### Dependence of the mean nearest-neighbour distance of ZrO (P-62m) on the pressure

The question here is which pressure gives ZrO (P-62m) a mean nearest-neighbour distance of 2.1778 Å, within 0.0020 Å. It is answered by a series of TPSS calculations in VASP 6.6.1. Calculations are available only at the settings 0, 5, 10, 15 and 20 GPa.

The initial run is made at 0 GPa and gives 2.1914 Å. It is established that pressure usually brings the atoms closer together. Since the value so far is too high, the search moved to 10 GPa, where the calculation gave 2.1659 Å. A straight line fitted to the previous two runs crosses the target at about 5.3 GPa. The next calculation uses the closest available setting, 5 GPa, and yields 2.1781 Å. The result falls within the tolerance, which ends the search after three runs.